### Matching a target Fermi velocity within a set of crystals of space group P-6m2

Using PBE in SIESTA 5.4.2, we look for a crystal with a Fermi velocity of 4.0 ×10⁵ m/s, within 0.2 ×10⁵ m/s, among 12 crystals of space group P-6m2. The candidates are calculated one by one. We already know the mean atomic mass of all candidates. They are listed below.

\begin{tabular}{lr}
\hline
candidate & mean atomic mass (u) \\
\hline
GaIr2Sb & 144.0 \\
TiNbN2 & 42.2 \\
WMoSb2 & 130.8 \\
NbAlW & 101.2 \\
Pd2BiSb & 135.9 \\
AlGaSbN & 58.1 \\
NiCuIr2 & 126.7 \\
AgAu2Pd & 152.1 \\
TaMoN2 & 76.2 \\
Co2PI & 68.9 \\
Ni2BiSb & 112.0 \\
HfAlC2 & 57.4 \\
\hline
\end{tabular}

Earlier results tell us something useful here: among crystals of space group P-6m2, the Fermi velocity is mostly higher when the mean atomic mass is higher. The choice of candidates follows this trend. We start with GaIr2Sb. Its Fermi velocity is 7.1 ×10⁵ m/s. The value is too high, so we choose TaMoN2, which has a lower mean atomic mass of 76.2 u. The calculation gives 4.7 ×10⁵ m/s. A straight line through the last two results puts the target at a mean atomic mass of about 56.4 u. Of the remaining candidates, HfAlC2 (57.4 u) comes nearest, and it gives 4.0 ×10⁵ m/s. That is close enough to the target of 4.0 ×10⁵ m/s, so the search ends with this crystal after three runs.